### Selection by band gap within a set of crystals that contain oxygen

We look for a crystal among 12 crystals that contain oxygen whose band gap is 5.5 eV, to within 0.2 eV. Each candidate is calculated in turn, using rVV10 in Quantum ESPRESSO. The crystal structures were relaxed beforehand with r2SCAN. The following table gives the mean atomic mass of all candidates. These values were available before the search.

\begin{tabular}{lr}
\hline
candidate & mean atomic mass (u) \\
\hline
CuBiO2 (Immm) & 76.1 \\
ZnAlNO (Pmc2\_1) & 30.6 \\
Mg3Zn2CdO6 (Pm) & 34.3 \\
WPb2O5 (C2/m) & 84.8 \\
ZrTiSn2O6 (Pmm2) & 47.3 \\
La2SO2 (P-3m1) & 68.4 \\
CaLi2SiO4 (I-42m) & 18.3 \\
HfSnO4 (P-42\_1m) & 60.2 \\
SiO2 (P3\_221) & 20.0 \\
Bi2TeO2 (I4/mmm) & 115.5 \\
ZnGaNO (Pmc2\_1) & 41.3 \\
PbO2 (rutile) & 79.7 \\
\hline
\end{tabular}

Within crystals that contain oxygen, the mean atomic masses and band gaps from earlier results mostly move in opposite directions. A higher mean atomic mass thus points to a smaller band gap. This guides which candidate is tried next.

Candidate one is Bi2TeO2. Its calculated band gap is 0.0 eV. The value is below the target. The next candidate needs a lower mean atomic mass. ZnAlNO has 30.6 u and gives 2.0 eV. Too low, so we move to a lower mean atomic mass. The candidate is CaLi2SiO4, at 18.3 u. The calculation yields 5.4 eV. This crystal meets the requirement. The search ends after three runs.